The question was which share of Al replaced by Ga gave Al2O3 (R-3c) a volume per atom of 8.4 Å³, within 0.1 Å³. It was answered with calculations using revM06 in VASP 6.6.1. Runs were possible only at the following settings: 0, 25, 50, 75 and 100 %.

A first calculation was made at 100 %. The result was 9.7 Å³. A value that was too high came from the first run, which had used the setting at the end of the range. The search therefore continued with 50 % on the only side left, and this run gave 9.0 Å³. A straight line through the last two runs reached the target at about 7 %. The nearest setting available was 0 %, which gave 8.4 Å³. This was within the tolerance of the target, and the search ended after three runs.

All runs were recorded in the following table in the sequence in which they were made.

| share replaced (%) | volume per atom (Å³) |
|---|---|
| 100 | 9.7 |
| 50 | 9.0 |
| 0 | 8.4 |